The aim here is to find the pressure at which the mean nearest-neighbour distance of Ga8SeS7 (P3m1) reaches 2.349 Å, within 0.001 Å. This is done with calculations using PBE+D3(BJ) in VASP 6.6.1. Calculations can only be carried out at the following settings: 0, 0.5, 1 and 2 GPa.

Starting at 0 GPa, the calculated value is 2.358 Å.
Because pressure usually brings the atoms closer together, and the value at this point is too high, it makes sense to move to 0.5 GPa. This run gave 2.353 Å.
A linear estimate from the last two runs gives about 0.90 GPa. The next run is therefore made at 1 GPa, the nearest available setting, and gives 2.349 Å.
With this value inside the tolerance, the search is finished.

For reference, the runs described so far are summarised below in the order in which they were done.

| pressure (GPa) | mean nearest-neighbour distance (Å) |
|---|---|
| 0 | 2.358 |
| 0.5 | 2.353 |
| 1 | 2.349 |